Tuning the Fermi velocity of GaBPN (P3m1) by pressure

Aim of this experiment: find the pressure that brings the Fermi velocity of GaBPN (P3m1) to 12.07 ×10⁵ m/s (tolerance 0.01 ×10⁵ m/s). Method: rev-vdW-DF2, as implemented in VASP 6.6.1. Each run must use one of the settings 0, 0.5, 1, 1.5 and 2 GPa. Other settings are not available.

We begin with 1.5 GPa, which yields 12.04 ×10⁵ m/s. Too low. To learn the direction, we make a second run at 1 GPa, which yields 12.01 ×10⁵ m/s.

Drawing a straight line through the last two results, we expect the target near 2.00 GPa. The closest setting we can use is 2 GPa. It gives 12.07 ×10⁵ m/s. This lies within the tolerance around the target of 12.07 ×10⁵ m/s, so the search ends after three runs.